Problem: at which share of As replaced by P does the maximum zone-centre vibration frequency of Al4SbAs3 (Cm) reach 426.27 cm⁻¹, within 3.00 cm⁻¹? Calculations with PET-OMat-S in UPET answer this. The setting must be one of 0, 33.3, 66.7 and 100 %, as no other runs are possible.

Run one is made at 66.7 % and gives 416.60 cm⁻¹.

That is too low, and one run alone does not show which way to go, so a second run is made at 0 %. It gives 353.99 cm⁻¹.

The last step went the wrong way, so the next run is at 100 %, on the other side. It gives 424.82 cm⁻¹.

Here the result meets the target of 426.27 cm⁻¹ within the tolerance, and the search is finished.

Each run mentioned above appears in the following table, in the order it was made.

```
share replaced (%),max. vibration at Γ (cm⁻¹)
66.7,416.60
0,353.99
100,424.82
```